The question is simple to state: what pressure gives MoN2 (P6_3/mmc) a c-axis lattice thermal conductivity at 300 K of 172.39 W/(m K), to within 2.00 W/(m K)? Calculations with PBEsol in VASP 6.6.1 provide the answer. I can only run the calculation at the following settings: 0, 5, 10, 15 and 20 GPa.

My first run is at 0 GPa. The result is 136.29 W/(m K).

At the extreme setting I started from, the result was too low. With just one direction left open, 10 GPa is next, and it gives 155.61 W/(m K).

A straight line through the last two runs reaches the target at about 18.7 GPa. The nearest setting available is 20 GPa, which gives 184.13 W/(m K).

The linear estimate from the last two runs puts the target at about 15.9 GPa. The nearest setting I can use is 15 GPa, and there I get 171.92 W/(m K).

With this I have reached 172.39 W/(m K) within the tolerance, after four runs in all.